**InP (zinc blende): biaxial strain in the (110) plane required for a target strain normal to the plane**

The task is to find the biaxial strain in the (110) plane that brings the strain normal to the plane of InP (zinc blende) to 1.9 %, within 0.2 %, with GFN1-xTB calculations in tblite. Runs could be performed at -2, -1, +1 and +2 % and at no other settings.

A first calculation at +2 % gives -1.7 %. The result is too low, and because a crystal that is stretched in a plane usually gets thinner across it, the search moves to -1 %, where the value is 0.9 %. Drawn through the last two runs, a straight line meets the target at about -2.2 %. The next run is at -2 %, the nearest setting, and gives 1.9 %. With this value inside the tolerance, no further runs are needed.